Which of 8 crystals of three elements has a maximum zone-centre phonon frequency without LO shift of 423.0 cm⁻¹, within 10.0 cm⁻¹? To answer this, the maximum zone-centre phonon frequency without LO shift was calculated for one candidate at a time with vdW-DF2 in SIESTA.

Earlier calculations provide the volume per atom of each candidate, as given in the table below.

| candidate | volume per atom (Å³) |
|---|---|
| AlInO3 (R3m) | 11.90 |
| ZnSnO2 (P4mm) | 18.29 |
| CaClF (P4/nmm) | 18.38 |
| K5NaS3 (P-62m) | 33.31 |
| Ti2GeO6 (C2) | 17.16 |
| Ca2NCl (R-3m) | 20.08 |
| BaClF (P4/nmm) | 24.98 |
| SrWS4 (I4_1/a) | 28.23 |

For crystals of three elements, earlier results indicate that the maximum zone-centre phonon frequency without LO shift is mostly lower where the volume per atom is larger. This relation was used to choose candidates.

Calculation starts with ZnSnO2, which gives 471.6 cm⁻¹.

The value lies above the target. The search therefore moves to Ca2NCl, whose volume per atom of 20.08 Å³ is larger, and obtains 422.6 cm⁻¹.

Because this result lies within the tolerance, this crystal is the one sought, identified after two runs.